At which strain along [001] under uniaxial stress does the mean nearest-neighbour distance of Nb3VC2N2 (Cm) reach 2.1545 Å, within 0.0008 Å? Calculations with PBEsol in VASP answer this. The available settings are -1, 0, +1 and +2 %, and no others.

Start at 0 %. The result is 2.1451 Å. The result is too low. Recall that stretching a crystal usually moves its atoms apart. We therefore try +1 % and get 2.1503 Å. A straight line through the last two runs reaches the target at about +1.8 %. The nearest available setting is +2 %. It gives 2.1545 Å. This is within the tolerance. The search ends.